We calculate the maximum atomic spin moment of 11 films that contain iron one by one with PBE in the unnamed plane-wave code until one reaches 3.06 μB within 0.03 μB. The following table collects the density of states near the Fermi level of the candidates from earlier calculations.

| candidate | crystal structure | film | DOS within 0.2 eV of the Fermi level (states/eV per atom) |
|---|---|---|---|
| Fe2NiPt(010) | C2/m | 4.0 Å | 1.113 |
| MnFeGe2(001) | P2_1 | 14.1 Å | 0.640 |
| FeCo2Pt3(11-20) | – | 8 Å, Fe at the surface | 1.098 |
| Fe3Ni4(001) | C2/m | 11.6 Å | 0.999 |
| Cr2Fe3Sb10(001) | – | 8 Å, Cr at the surface | 0.959 |
| Fe3CoB2(110) | Fmm2 | 7.2 Å | 0.769 |
| FeNi3(100) | I4/mmm | 5.3 Å | 1.247 |
| Fe5Ni4Pt(110) | Pmmm | 6.3 Å | 0.873 |
| Fe4Co(110) | I4/m | 4.5 Å | 1.169 |
| FeCoNi(11-20) | P3m1 | 6.3 Å | 1.206 |
| MnFeB8(110) | P2/m | 7.5 Å | 0.323 |

Earlier results for films that contain iron show that those with a higher density of states near the Fermi level mostly have a larger maximum atomic spin moment, and this guides the choice.

The first candidate is Fe2NiPt(010), and its maximum atomic spin moment comes out at 2.97 μB.

We are below the target and move to a higher density of states near the Fermi level: Fe4Co(110), at 1.169 states/eV per atom, yields 2.90 μB.

For Fe4Co(110), the value moves the wrong way despite its density of states near the Fermi level. So density of states near the Fermi level is not the only factor, and the search continues. To bring the value up, we take FeNi3(100), a crystal with a higher density of states near the Fermi level of 1.247 states/eV per atom. The result is 3.04 μB.

This is the crystal in question, and the search ends after three runs.